**The volume per atom of SrCaTi2O6 (P4/mmm) as a function of pressure**

The question for SrCaTi2O6 (P4/mmm) is at which pressure its volume per atom reaches 11.88 Å³, within 0.02 Å³. We answer it with PBE calculations in VASP. The calculations can only be run at the following settings: 0, 1.5, 3 and 6 GPa.

At 3 GPa, the starting point, the result is 11.79 Å³. Our current result is too low. We know from physics that pressure lowers the volume per atom. This points to 1.5 GPa as the next setting, and the calculation gives 11.88 Å³. This is within the tolerance of the target, so the search ends here.